Strain along [110] under uniaxial stress required for a given transverse strain in ScRu (CsCl type)

The search determines the strain along [110] under uniaxial stress at which the transverse strain of ScRu (CsCl type) reaches -0.958 % to within 0.100 %, using PBEsol calculations in VASP 6.6.1. The computed data cover only the settings -3, -1.5, +1.5 and +3 %.

Initially, at -1.5 %, the value is 0.529 %.

It is known that a crystal that is stretched in one direction usually shrinks across it. As the value obtained so far is too high, +3 % is chosen next and yields -0.958 %. This meets the target within the tolerance and concludes the search.